Among 8 crystals of the CsCl type, we look for a maximum zone-centre phonon frequency without LO shift of 56 cm⁻¹, give or take 7 cm⁻¹. The candidates are calculated one after another using PBEsol in VASP.

For each candidate, the bulk modulus is known from earlier calculations and appears below.

\begin{tabular}{lr}
\hline
candidate & bulk modulus (GPa) \\
\hline
YHg & 74.25 \\
TlCl & 30.42 \\
VMn & 267.18 \\
YIr & 144.35 \\
ScAg & 92.08 \\
TiFe & 211.07 \\
MnFe & 257.77 \\
CsF & 31.62 \\
\hline
\end{tabular}

Among crystals of the CsCl type, a higher bulk modulus has mostly gone with a higher maximum zone-centre phonon frequency without LO shift in earlier results, which helps us decide what to try.

The search begins with TiFe, which gives 252 cm⁻¹.

Since the result is above the target, we pick a crystal with a lower bulk modulus, namely TlCl (30.42 GPa). It gives 53 cm⁻¹.

That matches the target of 56 cm⁻¹, so this is the crystal we were looking for, found after two runs.